Screening crystals that contain zinc by effective electron mass

We search 11 crystals that contain zinc for an effective electron mass of 0.39 mₑ, within 0.01 mₑ. Candidates are calculated one by one with r2SCAN in VASP 6.6.1. The table below shows the band gap of each candidate, as found in earlier calculations.

```
candidate       structure  band gap (eV)
Zn3HgSe2S2           Pmm2            1.1
MgZnHgS3             P3m1            1.3
HfZnN2               R-3m            2.0
SrZnO2               Pnma            2.7
HfZnO3                R3c            4.3
Mg3Zn2Cd3O8          Pmm2            1.5
MgZnCdO3           Cmc2_1            1.4
Mg3ZnSi2Sn2O12         P1            2.9
ZnBeCd3Te4Se         C222            1.4
Sc3ZnGaCdO8           R3m            3.2
MgZnIn4O8           F-43m            2.2
```

Earlier results on crystals that contain zinc show band gap and effective electron mass rising together in most cases. So a larger band gap points to a larger effective electron mass.

The first candidate is MgZnHgS3. Its effective electron mass comes out as 0.16 mₑ.

This lies below the target. We move to a larger band gap and pick Mg3ZnSi2Sn2O12 (2.9 eV). It gives 0.39 mₑ.

The target was 0.39 mₑ, and this crystal meets it. We stop after two runs.